Target: mean nearest-neighbour distance of In2Cd3SnO8 (Cm) at 2.1261 Å ± 0.0006 Å. Variable: biaxial strain in the (010) plane. Method SevenNet-l3i5+D3(BJ), program SevenNet. Runs are available only at -0.8, 0, +0.8 and +1.6 %.

Run 1, at 0 %: 2.1207 Å. Value so far is too low. Since stretching a crystal usually moves its atoms apart, the next setting is +0.8 %, which gives 2.1260 Å. The result is close enough to 2.1261 Å. Search ends.